Among 12 crystals that contain germanium, the search is for one with a formation energy of −2.6945 eV/atom within 0.0900 eV/atom, using PBE calculations in the unnamed plane-wave code, one candidate at a time. Listed below is the volume per atom of every candidate, as obtained in earlier calculations.

| candidate | volume per atom (Å³) |
|---|---|
| VWSi2Ge2 (Amm2) | 14.22 |
| Ti3GeO8 (P4/mmm) | 9.39 |
| Hf2SiGeO8 (Cmmm) | 10.86 |
| MoSiGe (Pmn2_1) | 15.14 |
| ZrTiSi3Ge (C2) | 15.94 |
| Na4SiGeSO5 (Cm) | 15.84 |
| FeGe3Te2SeS (Pm) | 25.14 |
| Pd2Si3Ge (F222) | 15.70 |
| CoNiRuGe6 (P3m1) | 16.14 |
| TiGe (P6_3/mmc) | 21.70 |
| SiGe3Sn3C (R3m) | 23.92 |
| Ti3Ni3SiGe2 (P-62m) | 13.72 |

Earlier results for crystals that contain germanium show that those with a larger volume per atom mostly have a higher formation energy, and this guides the choice.

For CoNiRuGe6, the first candidate, the formation energy comes out as −0.1144 eV/atom.

The value lies above the target, so the search turns to a smaller volume per atom and takes Hf2SiGeO8, at 10.86 Å³. This gives −2.6426 eV/atom.

This crystal is the one the search was looking for, found after two runs.